Pressure and the shortest interatomic distance of Ag2S (antifluorite)

For Ag2S (antifluorite), the question was at which pressure its shortest interatomic distance would equal 2.66 Å, within 0.02 Å. It was answered with PBE calculations run in the unnamed code. The settings open to the runs were limited to -2, -1, 0, 3, 7, 15, 30, 50, 75 and 100 GPa.

The first calculation was done at 0 GPa and gave 2.70 Å. At this point the result was too high. It is known that pressure usually brings the atoms closer together, so the search moved to 30 GPa. This gave 2.49 Å. From the last two runs, a linear estimate placed the target near 5.7 GPa. The closest setting that could be used was 7 GPa, where the value was 2.62 Å. The target lay between the results at 0 GPa and 7 GPa, so the next run was at 3 GPa, between them. It gave 2.66 Å. This met the target within the tolerance. In all, four runs were made.